There are 9 films with (010) faces to choose from, and the goal is a surface energy of 1.0 J/m² within 0.1 J/m². Candidates are calculated in turn with PBEsol in the unnamed code.

Here is the mean nearest-neighbour distance of each candidate, taken from earlier calculations:

| candidate | crystal structure | film | mean nearest-neighbour distance (Å) |
|---|---|---|---|
| MoAs2(010) | C2/m | 6.6 Å | 2.53 |
| Ti3CrN4(010) | C2/m | 7.4 Å | 1.98 |
| Ba2SrSi6(010) | C2/m | 4.0 Å | 2.68 |
| AgMo(010) | P2_1/m | 6.1 Å | 2.54 |
| Ga2HgSe2(010) | C2/m | 5.6 Å | 2.52 |
| GaIn4Sb3As2(010) | Cm | 4.4 Å | 2.61 |
| SrSnS2(010) | P2_1/c | 11.7 Å | 2.69 |
| CuAg2Sn(010) | P2_1/m | 9.1 Å | 2.71 |
| Al3AsP2(010) | Imm2 | 11.7 Å | 2.36 |

Earlier results for films with (010) faces show that those with a larger mean nearest-neighbour distance mostly have a lower surface energy. That guides the choice of the next candidate.

1. I started with Ba2SrSi6(010) and got a surface energy of 0.8 J/m².
2. To bring the value up, the next candidate has a smaller mean nearest-neighbour distance: GaIn4Sb3As2(010) (2.61 Å). The result is 0.4 J/m².
3. Against the rule of thumb, GaIn4Sb3As2(010) took the value further from the target. Clearly the mean nearest-neighbour distance does not decide everything, and the search continues. Since the value falls short, a candidate with a smaller mean nearest-neighbour distance comes next. That is Ga2HgSe2(010) (2.52 Å), which gives 0.5 J/m².
4. The result is below the target, so I moved to a crystal with a smaller mean nearest-neighbour distance, namely Al3AsP2(010) at 2.36 Å. It gives 1.0 J/m².

That matches the target within the tolerance, so the search stops with this crystal.